For W2MoN3 (Amm2), the biaxial strain in the (010) plane is sought at which the in-plane stress comes to 10.24 GPa, with a tolerance of 2.00 GPa. Each run uses BLYP as implemented in SIESTA. The available runs are restricted to the settings -3, -1.5, +1.5 and +3 %.

The initial run is made at -3 % and gives -22.12 GPa. The last value was too low. Because more stretching needs more tensile stress, the search continued at -1.5 %, where the value is -10.52 GPa.

A linear estimate from the last two runs places the target near +1.2 %. The closest setting available, +1.5 %, yields 9.58 GPa. The result agrees with the target of 10.24 GPa within the tolerance, so no further run is needed.